Matching a target density within crystals that contain cobalt

Which of 12 crystals that contain cobalt has a density of 8.823 g/cm³, within 0.300 g/cm³? We calculate the density one candidate at a time with MACE-MPA-0 in MACE.

We already know the mean atomic mass of all candidates, as the following table shows.

| candidate | mean atomic mass (u) |
|---|---|
| Fe3Co3AsP2 (Pm) | 53.5 |
| CoPdSi2 (P2_1) | 55.4 |
| Fe4Co (R-3m) | 56.5 |
| VCoS4 (Cmmm) | 39.7 |
| Cs2CoNiCl6 (P-3m1) | 59.6 |
| Co2PdPtSi3Ge (Pm) | 72.0 |
| CoNiPtRu (Pmmm) | 103.4 |
| CoPt5Si5Ge (Pm) | 103.9 |
| NbCo8Mo3 (P-4m2) | 71.0 |
| Co5Cu (Cm) | 59.7 |
| CoRu (Cmmm) | 80.0 |
| Ti2Co3Si4 (P-3m1) | 42.8 |

Earlier results for crystals that contain cobalt show that those with a higher mean atomic mass mostly have a higher density, and this guides the choice. Our first calculation, for CoNiPtRu, yields a density of 13.222 g/cm³. The result is too high, so we move to a crystal with a lower mean atomic mass: Co2PdPtSi3Ge, with 72.0 u. It gives 8.732 g/cm³. This crystal meets the criterion, and the search closes.